Matching a wanted transverse speed of sound within crystals that contain rhenium

This search goes through 13 crystals that contain rhenium looking for a transverse speed of sound of 2.104 km/s, within 0.030 km/s. We run MACE-MPA-0 in MACE on one candidate at a time. From previous calculations we know the volume per atom for every candidate. Here they are:

<table>
<tr><th>candidate</th><th>structure</th><th>volume per atom (Å³)</th></tr>
<tr><td>Ca2LiReO6</td><td>Fm-3m</td><td>11.6</td></tr>
<tr><td>Re2SbS2</td><td>P2_1/m</td><td>18.5</td></tr>
<tr><td>TaReTe2S2</td><td>Imm2</td><td>23.3</td></tr>
<tr><td>ScRe6Ge6</td><td>P6/mmm</td><td>16.0</td></tr>
<tr><td>Pt3Re</td><td>I4/mmm</td><td>15.2</td></tr>
<tr><td>TaReW</td><td>Amm2</td><td>16.3</td></tr>
<tr><td>TiNb2Re</td><td>P2/m</td><td>16.8</td></tr>
<tr><td>Y2Re4Si2BC</td><td>C2/m</td><td>16.0</td></tr>
<tr><td>FeNi5PdRe</td><td>P4/mmm</td><td>12.2</td></tr>
<tr><td>MnAl2Re3</td><td>Amm2</td><td>13.8</td></tr>
<tr><td>HfCdFe2Re2</td><td>Pm</td><td>15.6</td></tr>
<tr><td>ReWMoO9</td><td>P3m1</td><td>14.1</td></tr>
<tr><td>NbReW</td><td>Cmmm</td><td>16.3</td></tr>
</table>

We lean on earlier results for crystals that contain rhenium, in which a larger volume per atom mostly goes together with a lower transverse speed of sound.

The search opens with Pt3Re. Its transverse speed of sound is 2.504 km/s. Too high. Going to a larger volume per atom, we tried TiNb2Re (16.8 Å³) and got 2.460 km/s. That is too high, so we moved to a crystal with a larger volume per atom: Re2SbS2, at 18.5 Å³. It gives 2.122 km/s. With that, we have found the crystal we wanted, and no further candidates need checking.